### Selecting one of the crystals that contain boron by its band gap

The search looks among 8 crystals that contain boron for one with a band gap of 1.071 eV, to within 0.040 eV. Candidates are calculated one after the other with HSE06 in PySCF 2.15.1. The geometries come from an earlier relaxation with PBEsol. The table below gives the mean atomic mass of every candidate, which is known in advance.

```
candidate         mean atomic mass (u)
B4Sb3As (I-42m)                  60.43
B2AsN (P-4m2)                    27.64
B4Sb2AsP (P3m1)                  49.08
B4AsN3 (P-43m)                   20.02
BN (zinc blende)                 12.41
Al3BAs2P2 (Pmm2)                 37.94
AlB3Sb3As (R3m)                  62.45
B2AsP (P-4m2)                    31.88
```

In earlier results for crystals that contain boron, mean atomic mass and band gap have mostly moved in opposite directions, a higher mean atomic mass going with a smaller band gap. This helps decide which candidate to try.

The search starts with BN, whose band gap comes out as 5.970 eV.

To bring the value down, a crystal with a higher mean atomic mass is chosen: AlB3Sb3As, at 62.45 u. It gives 0.499 eV.

Joining the last two results with a straight line points to a mean atomic mass of roughly 57.22 u. Of those left, B4Sb3As, at 60.43 u, is nearest. It gives 1.382 eV.

The search ended without a match. Judging by the results so far and the rule that guided the search, the wanted crystal should have a mean atomic mass between 60.43 u and 62.45 u, but none of the untried candidates falls in that range. The closest result was that of B4Sb3As, at 1.382 eV.